# Determination of the strain along [010] under uniaxial stress at which LaLuO3 (Pnma) attains a target transverse strain

Calculations with SevenNet-l3i5 in SevenNet were used to establish the strain along [010] under uniaxial stress at which LaLuO3 (Pnma) attained a transverse strain of 0.39 %, with a tolerance of 0.08 %. The grid of settings comprised -3, -1.5, +1.5 and +3 % only.

The first run, at +1.5 %, gave -0.39 %. The result was too low. It is known that a crystal that is stretched in one direction usually shrinks across it. The search therefore moved to -1.5 %, and this run gave 0.41 %. With this result inside the tolerance, the search ended. Interpolation between the runs placed exactly 0.39 % at about -1.43 %.